Calculations with PBEsol in VASP were used to find the pressure giving TiNb3N4 (Pm-3m) a change in volume per atom of -5.316 %, within 0.200 %. No runs were possible between or beyond the listed settings, which were 5, 10, 15 and 20 GPa.

A first run at 10 GPa gave -2.845 %.

Too high so far. One run alone could not show the direction, and a second was made at 5 GPa, with -1.469 %.

A linear estimate from the last two runs put the target at about 19.0 GPa. The run was made at 20 GPa, the nearest available, and gave -5.314 %.

With this the target was reached within the tolerance. The search took three runs in total.